**The shear modulus of crystals of four elements and the search for a given value**

Using PET-OMat-S in UPET, I calculated the shear modulus for one candidate at a time, to find which of 8 crystals of four elements reaches 66.7 GPa within 2.0 GPa. For each candidate, the volume per atom has been calculated previously and is given in the following table.

```
candidate            volume per atom (Å³)
Ti2TaVSi4 (Pmm2)                     14.8
TiNbAlMo (F-43m)                     16.5
In2Co6CN (Fm-3m)                     11.3
Li3Hf2Ir3B (R3m)                     13.9
Nb3Mo3CN5 (P4mm)                     10.6
SrCoAgAs2 (P4/nmm)                   19.4
TaMn6Al3As3 (P-6m2)                  14.0
YAlIn2N4 (Pm)                        15.2
```

In earlier results for crystals of four elements, the volumes per atom and shear moduli mostly move in opposite directions, a larger volume per atom going with a lower shear modulus. I used this when choosing among the candidates.

The first candidate was In2Co6CN, for which the shear modulus came out as 84.1 GPa. Since this exceeds the target, I turned to a crystal with a larger volume per atom, namely Li3Hf2Ir3B (13.9 Å³), and obtained 65.7 GPa. The search can stop here, as this crystal matches the target value, 66.7 GPa.